Adjusting pressure to reach a chosen density in NaLaZr2O6 (P4/mmm)

Target: a density of 5.226 g/cm³ for NaLaZr2O6 (P4/mmm), within 0.009 g/cm³. To get there, the pressure is changed and each run is calculated in VASP with PBE. Calculations are limited to 0, 2, 4 and 6 GPa.

The first setting tried is 0 GPa, which gives 5.167 g/cm³.

So far the value is too low. Known from physics: pressure raises the density. Next run uses 2 GPa and gives 5.231 g/cm³.

Close enough to 5.226 g/cm³. Stopped after two runs.